For SrTa2Bi2O9 (I4/mmm), a lattice parameter a of 3.8927 Å is targeted, with a tolerance of 0.0010 Å. The pressure is varied, and each setting is calculated with PBEsol in VASP. The search is restricted to 0, 2, 4 and 6 GPa, since runs are possible at these settings alone.

Starting at 0 GPa, the calculation returns 3.9024 Å. The last result was too high. The correction follows from the fact that pressure usually shortens the lattice parameters. The next run was made at 2 GPa. This gave 3.8927 Å. The result meets the target of 3.8927 Å within the tolerance. No further run is needed, and the search ends after two runs.